The question here is at which share of Zn replaced by Sb the lattice parameter c of ZnS (wurtzite) reaches 6.76 Å, within 0.10 Å. It is answered with PBEsol calculations in VASP. For this question the available runs cover 0, 5.56, 12.5 and 25 % only.

The first run, at 0 %, gives 6.21 Å. The opening run sat at the end of the available range and fell short of the target. Only one direction is left to try, so 5.56 % follows, with a result of 6.33 Å. Taking a straight line through the previous two runs, the target falls at about 25.5 %, and the closest setting that can be used, 25 %, produces 6.96 Å. As the target sits between the results at 5.56 % and 25 %, the next calculation uses 12.5 % from within that range, with the result 6.41 Å. This search does not end in a match. The results for the neighbouring settings 12.5 % and 25 % lie on either side of the target of 6.76 Å, each outside the tolerance. The nearer is 25 % at 6.96 Å. By linear interpolation, the target corresponds to about 20.5 %.